Locating a crystal with a specified bulk modulus among crystals of three elements

The aim is to find, among 11 crystals of three elements, one with a bulk modulus of 89.43 GPa within 6.00 GPa. Candidates are calculated one by one using PBEsol in the unnamed plane-wave code.

For reference, the table below lists the volume per atom of every candidate, taken from earlier calculations.

| candidate | structure | volume per atom (Å³) |
|---|---|---|
| VSnO4 | Cmmm | 10.93 |
| Zn2SnS3 | P-3m1 | 18.19 |
| Zn5Se2S3 | I-4m2 | 20.43 |
| Ni2BC | C2/m | 7.98 |
| LiCr3O8 | Pnnm | 11.54 |
| Fe4Co3Pt | Im-3m | 11.75 |
| Ni2CuSn | Pmmm | 12.83 |
| GaInO3 | P6_3/mmc | 11.55 |
| ZrSiO4 | F-43m | 23.34 |
| Ga3InAs4 | Cm | 23.99 |
| MnCuSb | half-Heusler | 17.77 |

Among crystals of three elements, a larger volume per atom has mostly gone with a lower bulk modulus in earlier results. The search uses this to decide which candidate to try.

For the first candidate, Zn2SnS3, the result is 82.35 GPa.

The result lies below the target. We therefore move to a smaller volume per atom and try MnCuSb (17.77 Å³), which gives 89.64 GPa.

With this result inside the tolerance, the crystal sought has been found.